This search looks for the biaxial strain in the (001) plane that gives ScAlGaInO6 (Cm) a strain normal to the plane of -0.875 %, within 0.090 %. All runs use MACE-MPA-0 in MACE. Only a fixed set of settings is available for runs, namely -1.5, -0.75, +0.75 and +1.5 %.

Our first run is at -1.5 %, with a result of 0.951 %. Running -0.75 % next gives 0.464 %. The choice of side comes from the fact that a crystal that is stretched in a plane usually gets thinner across it, and the value before it was too high. The last two runs, joined by a straight line, point to about +1.31 %. So we take +1.5 %, the closest available setting, which gives -0.847 %. This is close enough to the target of -0.875 %, which ends the search after three runs.